Which of these 11 crystals of two elements has a minimum direct gap of 1.822 eV, within 0.200 eV? We find out by calculating one candidate after another with LDA in ABINIT. The geometries come from an earlier relaxation with r2SCAN, not from the method used for the values. The table lists the known mean atomic mass of each candidate.

| candidate | structure | mean atomic mass (u) |
|---|---|---|
| SbF3 | Fm-3m | 45 |
| SiC | zinc blende | 20 |
| HgF2 | fluorite | 80 |
| Al2O3 | C2/m | 20 |
| NaN3 | R-3m | 16 |
| SiO2 | Cc | 20 |
| ZrO2 | P4_2/mnm | 41 |
| SiC | wurtzite | 20 |
| Si7Sn | I-42m | 39 |
| BeS | zinc blende | 21 |
| Ta2O5 | C2/m | 63 |

In earlier results for crystals of two elements, mean atomic mass and minimum direct gap mostly move in opposite directions: a higher mean atomic mass, a smaller minimum direct gap. That tells us where to look.

1. SiO2 first. Its minimum direct gap is 5.552 eV.
2. Too high, so we go to a higher mean atomic mass: Ta2O5 (63 u), which gives 3.244 eV.
3. Since that is too high, we pick a crystal with a higher mean atomic mass, namely HgF2 at 80 u. It gives 0.685 eV.

After three runs, the search ends without a match. The rule behind the search, together with the results, puts the mean atomic mass of the wanted crystal between 63 u and 80 u, and no candidate we have not yet tried lies in that interval. The nearest result was for HgF2, with 0.685 eV.